## On the biaxial strain in the (001) plane required for a prescribed mean nearest-neighbour distance of Re3B (Cmcm)

The target is a mean nearest-neighbour distance of 2.1991 Å for Re3B (Cmcm), within 0.0020 Å. The corresponding biaxial strain in the (001) plane is located by a sequence of r2SCAN calculations in VASP. Only the settings -2.25, -1.5, -0.75 and 0 % are accessible to the calculations.

Starting at 0 %, the calculation returns 2.2301 Å. The current value is too high. It is known that stretching a crystal usually moves its atoms apart. The search therefore moves to -0.75 %, which yields 2.2187 Å. A linear estimate from the last two runs gives about -2.04 %. Since -2.25 % is the nearest available setting, it is used next, yielding 2.1980 Å. This value meets the target of 2.1991 Å within the tolerance, and no further run is needed.